The task was to set the pressure so that GaNiCuPd (F-43m) had a Fermi velocity of 5.787 ×10⁵ m/s, within 0.007 ×10⁵ m/s. Calculations with LAK in VASP 6.6.1 answered it. The crystal structures had been relaxed with PBE before these calculations. We could run the calculations at 0, 2.5, 5 and 10 GPa and at no other settings.

The search began at 0 GPa, which gave 5.705 ×10⁵ m/s.

The first run had used the setting at one end of the range. Its result was too low. Only settings on one side were left. The next was 5 GPa. It gave 5.784 ×10⁵ m/s. That fell within the tolerance. No further run was needed.